**Biaxial strain in the (0001) plane at which Al7As6P (R3m) attains the wanted volume per atom**

At which biaxial strain in the (0001) plane does the volume per atom of Al7As6P (R3m) come to 23.255 Å³, within 0.050 Å³? This is answered by PET-MAD-S 1.6 calculations carried out in UPET. Only -1, 0, +1 and +2 % are supported as settings for new runs.

Starting at 0 %, the result is 22.565 Å³. It is known that stretching a crystal usually gives it more volume. With the current value too low, +2 % was therefore chosen next, and 23.271 Å³ was obtained. With this, 23.255 Å³ is matched within the tolerance after two runs, and the search is closed.